Which of 13 crystals of two elements has a minimum direct gap of 2.287 eV, within 0.100 eV? The minimum direct gap is calculated with revPBE in ABINIT, one candidate at a time.

For each candidate, the volume per atom is already known from previous calculations. The table lists these values.

```
candidate    structure  volume per atom (Å³)
TiO2          fluorite                  9.52
SiO2          I4_1/amd                  8.87
ZrO2          fluorite                 11.33
MgO          rock salt                  9.86
SrS          rock salt                 28.56
InP        zinc blende                 26.97
BaS          rock salt                 34.31
TiO2             Fd-3m                 24.91
HfO2          P4_2/nmc                 11.47
SiC        zinc blende                 10.58
BP         zinc blende                 11.80
ZnSe       zinc blende                 24.25
HfO2          fluorite                 11.09
```

The search relies on a trend seen in earlier results for crystals of two elements. Those with a larger volume per atom mostly have a smaller minimum direct gap. First comes HfO2 (P4_2/nmc), with a minimum direct gap of 4.781 eV. Too high. The search moves to a larger volume per atom and takes ZnSe (24.25 Å³). Its result is 1.162 eV. That is too low, so the next candidate has a smaller volume per atom: BP, with 11.80 Å³. It gives 3.396 eV. No match was found. Judging by the results so far and the rule behind the search, the volume per atom of the wanted crystal should lie between 11.80 Å³ and 24.25 Å³. No candidate left to try has a volume per atom in that interval. The closest was BP, at 3.396 eV.